# Finding the share of Se replaced by Te that gives TlBiSe2 (R-3m) the wanted volume per atom

The goal is to find the share of Se replaced by Te at which the volume per atom for TlBiSe2 (R-3m) comes to 28.70 Å³, within 0.20 Å³. I ran PET-OMAD-S calculations in UPET 0.3.1 at several settings. We can only run at 0, 25, 50, 75 and 100 %, which means the closest match among those is the best we can report.

Starting at 75 %, the result is 32.30 Å³. The value is above the target, but a single run doesn't show the direction. A second run at 50 % gives 30.92 Å³. The linear estimate from the last two runs is about 10 %. I used the nearest available setting, 0 %, and got 28.61 Å³. That sits within the tolerance of the target, so no further runs are needed. Total: three runs.